# Adjusting the density of NbRh (Pmma) by varying the strain along [010] under uniaxial stress

The aim of this experiment is to find the strain along [010] under uniaxial stress at which NbRh (Pmma) has a density of 10.292 g/cm³, with a tolerance of 0.009 g/cm³. The runs use r2SCAN in VASP. Within this protocol, a run can be made at each of -2, -1, 0, +1 and +2 %, and at no setting outside this list.

At 0 %, the starting point, the calculation gives 10.337 g/cm³. The present result is too high, and stretching a crystal usually lowers its density. This points to +2 % as the next setting. There the value comes out at 10.259 g/cm³. A linear estimate from the last two points puts the target near +1.2 %, so the run is made at +1 %, the closest setting available, and gives 10.294 g/cm³. That is within the tolerance, and no further run is needed.